Among 9 crystals of space group Pmmm, one is sought whose density equals 7.6 g/cm³ within 0.3 g/cm³. The candidates are calculated one after the other with WC in GPAW.

The mean atomic mass is known for every candidate and is given in the following table.

```
candidate  mean atomic mass (u)
FeNiPdPt                 104.01
InCuAgPt                 120.33
Cu3Pt                     96.43
Nb2AlCu                   69.09
TiAlCoMo                  57.43
TiTaW2                   149.12
Cu3Ru                     72.93
AlCuAgPt                  98.37
TaW2Mo                   161.15
```

Among crystals of space group Pmmm, a higher mean atomic mass has in earlier results mostly gone with a higher density, and the search is guided accordingly.

The first candidate is TiAlCoMo, whose density comes out as 7.0 g/cm³.

To raise the result, the search moves to a higher mean atomic mass: Nb2AlCu, with 69.09 u, gives 7.4 g/cm³.

This crystal is therefore the one sought, and the search ends.